Matching a required minimum optical phonon frequency across crystals of the WC type

Which of the 13 crystals of the WC type has a minimum optical phonon frequency of 178.66 cm⁻¹, within 20.00 cm⁻¹? To answer this, candidates were calculated one after another with PET-OMat-S in UPET.

Prior calculations have established the bulk modulus of all the candidates, and we summarise them as follows.

```
candidate  bulk modulus (GPa)
TaC                    273.97
TaCu                   160.80
TaN                    340.74
ZrHf                    97.48
CoPt                   207.81
NiPd                   178.79
NbN                    315.57
FePd                   161.55
NiAg                   129.48
WGe                    206.34
MoP                    208.70
WC                     376.63
WP                     231.46
```

In previous work on crystals of the WC type, crystals with a higher bulk modulus were found for the most part to have a higher minimum optical phonon frequency. This observation informed the order in which candidates were examined.

NiAg was calculated first, with a minimum optical phonon frequency of 96.29 cm⁻¹. The result lies below the target. The next candidate, FePd, has a higher bulk modulus (161.55 GPa) and gave 126.09 cm⁻¹. Linear estimation from the two most recent results points to a bulk modulus of about 218.12 GPa. Among the remaining crystals, MoP, with 208.70 GPa, is closest and gave 370.75 cm⁻¹. Fitting a straight line to the last two results suggests a bulk modulus of roughly 171.68 GPa. NiPd, at 178.79 GPa, is the closest of the candidates left and gave 112.85 cm⁻¹. Joining the last two results by a straight line gives a bulk modulus of approximately 186.42 GPa for the target. The candidate nearest to this, WGe (206.34 GPa), returned 182.48 cm⁻¹. This crystal thus satisfies the target of 178.66 cm⁻¹ and concludes the search.